# Finding the biaxial strain in the (001) plane that gives Si7Sn5 (Cm) the wanted volume per atom

Using PET-OMAD-S in UPET, I search for the biaxial strain in the (001) plane at which the volume per atom of Si7Sn5 (Cm) equals 26.2 Å³, within 0.1 Å³. For this question, I am limited to -1, 0, +1 and +2 %.

At 0 % the calculation gives 25.4 Å³. My result is too low at this point. Since stretching a crystal usually gives it more volume, the next setting should be +1 %. It gives 25.8 Å³. A straight line through the last two runs reaches the target at about +2.0 %. The nearest setting available is +2 %, which gives 26.1 Å³. The result is close enough to the target, so I end the search after three runs.